Locating the share of Te replaced by S that yields a desired mean nearest-neighbour distance for Te (Pm-3m)

The aim is a mean nearest-neighbour distance of 2.90 Å (tolerance 0.05 Å) for Te (Pm-3m), to be reached by varying the share of Te replaced by S. Calculations use optB88-vdW in SIESTA. Only the settings 0, 37.5, 75 and 100 % are admissible for the calculations.

At 37.5 %, the initial calculation yields 3.02 Å.

Too high, but a single point leaves the direction open, so a second run follows at 0 %. It yields 3.23 Å.

Linear estimation from the two latest runs gives about 59 %. The nearest available setting is 75 %, which returns 2.79 Å.

Between the neighbouring settings 37.5 % and 75 %, the results enclose the target of 2.90 Å without either falling inside the tolerance. The best available value is 2.79 Å, obtained with 75 %. Interpolating linearly, the target would be reached at about 57 %.